The following runs, performed with PBE in VASP, seek the pressure that brings the lattice parameter b of ScSb3Te3Se3 (Cm) to 3.9883 Å, with a tolerance of 0.0040 Å. Calculations are available only at the following settings: 0, 1, 2 and 3 GPa.

The initial setting is 0 GPa, and the corresponding result is 4.0567 Å. So far the result is too high. It is known that pressure usually shortens the lattice parameters. The search therefore moves to 1 GPa, which yields 4.0297 Å. A straight line through the last two runs reaches the target at about 2.5 GPa. The nearest available setting is 3 GPa, which gives 3.9857 Å. This value meets the target of 3.9883 Å within the tolerance, which concludes the search.